Search over strain along [110] under uniaxial stress for a chosen volume per atom in LiLaZn4Ge4 (P4mm)

At which strain along [110] under uniaxial stress does the volume per atom of LiLaZn4Ge4 (P4mm) come to 18.928 Å³, within 0.020 Å³? Calculations with PET-OMAD-S in UPET are used to answer this. Calculations are available only at the following settings: -3, -1.5, 0, +1.5 and +3 %.

The first setting tried is 0 %, and the value there is 18.707 Å³. The next run uses +1.5 % and gives 18.810 Å³. This choice follows from the value so far being too low, since stretching a crystal usually gives it more volume. A linear estimate from the last two runs puts the target at about +3.2 %. The closest setting available is +3 %, and it gives 18.918 Å³. That is close enough to 18.928 Å³, and no further runs are made. In total three runs were needed.